On the pressure required for a given lattice parameter c of Ti4Al3CoCu8 (P4/mmm)

The question considered here is which pressure gives Ti4Al3CoCu8 (P4/mmm) a lattice parameter c of 25.2684 Å, to within 0.0200 Å. It is answered with PBEsol calculations carried out in the unnamed plane-wave code. The set of settings at which calculations were possible is limited to 0, 4, 8, 12 and 16 GPa.

A first run is made at 0 GPa, giving 25.4027 Å. At this stage the result is too high. It is known that pressure usually shortens the lattice parameters, and the search therefore moves to 8 GPa. This setting gives 25.1546 Å. Drawing a straight line through the two most recent results suggests about 4.3 GPa. The run is therefore made at 4 GPa, the nearest available setting, and yields 25.2662 Å. Since this agrees with the target of 25.2684 Å to within the tolerance, the search concludes after three runs.